**Adjustment of share of Bi replaced by Sb to reach a set formation energy for CdSnBi2 (I-42d)**

For CdSnBi2 (I-42d), the share of Bi replaced by Sb giving a formation energy of 0.0101 eV/atom, to within 0.0070 eV/atom, was sought through a series of calculations with r2SCAN in GPAW 26.7.0. Only the settings 0, 25, 50, 75 and 100 % were open to calculation.

The run at 75 % came first and gave -0.0559 eV/atom. With the result too low and no direction yet known, the next run was placed at 25 %. It gave 0.0105 eV/atom. With this value inside the tolerance, the search was complete after two runs. An interpolation between the runs gave about 25.3 % as the setting for exactly 0.0101 eV/atom.